# Searching crystals that contain gallium for a wanted volume per atom

Calculations with PET-MAD-S 1.6+D3(BJ) in UPET, one candidate at a time, should find which of 14 crystals that contain gallium has a volume per atom of 24.6 Å³ within 0.7 Å³. The table below lists the mean atomic mass of each candidate, which is already known:

```
candidate	structure	mean atomic mass (u)
GaCuO2	P6_3/mmc	41
Ga8Te2Se5S	P3m1	77
Al3GaBiAs3	R3m	73
MgAlGaSe4	I-4	62
AlGa2As3	I-4m2	65
Ga3InS4	P3m1	57
Ga8Te3Se3S2	Pm	78
Ga2InSbAs2	P3m1	88
AlGaO3	R-3	29
Sc3Al2GaN6	Cm	29
AlGa3As2P2	Cm	56
Ga2CuAgSe4	I-4	78
Ga3Te2S	C2/m	83
Ga3Te2Se	C2/m	91
```

To choose among the candidates, the search uses what earlier results show for crystals that contain gallium, namely that a higher mean atomic mass mostly comes with a larger volume per atom.

1. A first calculation for GaCuO2 yields 10.8 Å³.
2. Since the value is too low, we choose Ga2InSbAs2, with a higher mean atomic mass of 88 u. The calculation gives 26.2 Å³.
3. A straight line through the last two results puts the target at a mean atomic mass of about 83 u. Among the crystals left, Ga3Te2S comes nearest with 83 u, and it gives 28.3 Å³.
4. Against the rule of thumb, Ga3Te2S takes us further from the target. The mean atomic mass does not decide the outcome alone. Since the value is too high, we choose Ga8Te2Se5S, with a lower mean atomic mass of 77 u. The calculation gives 25.4 Å³.
5. The last two points, on a straight line, place the target near a mean atomic mass of 75 u. We choose Al3GaBiAs3, whose mean atomic mass of 73 u comes closest, and obtain 24.6 Å³.

This crystal is therefore the one the search looks for.